Searching crystals that contain yttrium for a target maximum zone-centre phonon frequency without LO shift

We look for a crystal with a maximum zone-centre phonon frequency without LO shift of 379.5 cm⁻¹, give or take 10.0 cm⁻¹, among 11 crystals that contain yttrium. Each candidate is calculated in turn with PET-OMat-S in UPET.

The candidates and their bulk modulus, as known from earlier calculations, are these:

| candidate | bulk modulus (GPa) |
|---|---|
| NaYCo4O8 (F-43m) | 159 |
| Y2GaN3 (I4/mmm) | 143 |
| Y6ScInN8 (P2/m) | 157 |
| YPd4B (P6/mmm) | 137 |
| Y4AlGa3N8 (P3m1) | 123 |
| YSc2In2N5 (R3m) | 169 |
| Y3Sc4AlN8 (Pm) | 163 |
| YMgPt (P-62m) | 83 |
| Ca2Y2As2C (P-6m2) | 57 |
| YAl3O6 (R3) | 183 |
| YS2 (C2/m) | 69 |

To choose among the candidates, we relied on a trend seen in earlier results for crystals that contain yttrium: a higher bulk modulus mostly comes with a higher maximum zone-centre phonon frequency without LO shift.

For Y6ScInN8, the first candidate, the calculated maximum zone-centre phonon frequency without LO shift is 558.6 cm⁻¹.

Since the value is too high, the next choice is Y4AlGa3N8, with a lower bulk modulus of 123 GPa. Its result is 706.7 cm⁻¹.

The result for Y4AlGa3N8 moved away from the target, against the rule of thumb, so the bulk modulus is not all that counts. We continue the search. Since the value is too high, the next choice is Ca2Y2As2C, with a lower bulk modulus of 57 GPa. Its result is 382.1 cm⁻¹.

That is within tolerance: Ca2Y2As2C gives 382.1 cm⁻¹, against a target of 379.5 cm⁻¹.